I search 11 crystals that contain titanium for a density of 4.79 g/cm³, within 0.20 g/cm³. Each candidate gets its own r2SCAN calculation in VASP 6.6.1.

I start from the known mean atomic mass of the candidates, listed here.

\begin{tabular}{lrr}
\hline
candidate & structure & mean atomic mass (u) \\
\hline
TiTaC & P-3m1 & 80.28 \\
Ti3InN4 & Pm-3m & 39.31 \\
TiVSi4 & Amm2 & 35.19 \\
TiNiSb & half-Heusler & 76.11 \\
Ba3HfTi2O9 & P-3m1 & 55.35 \\
Ti6VSiC4 & P-6m2 & 34.52 \\
HfTi2Pb3O9 & Pm & 69.32 \\
SrZrTi2O6 & P4/mmm & 37.06 \\
TiO2 & fluorite & 26.62 \\
HfTi2AlN & Cmcm & 63.04 \\
TiGe4SnO12 & C2 & 36.06 \\
\hline
\end{tabular}

Among crystals that contain titanium, a higher mean atomic mass mostly goes with a higher density, according to earlier results. That guides which candidate I try. For TiTaC, the first candidate, the density comes out at 9.89 g/cm³. The value is too high. Next is TiO2, with a lower mean atomic mass of 26.62 u, and it gives 4.79 g/cm³. It falls within the tolerance, so this crystal is the one, found after two runs.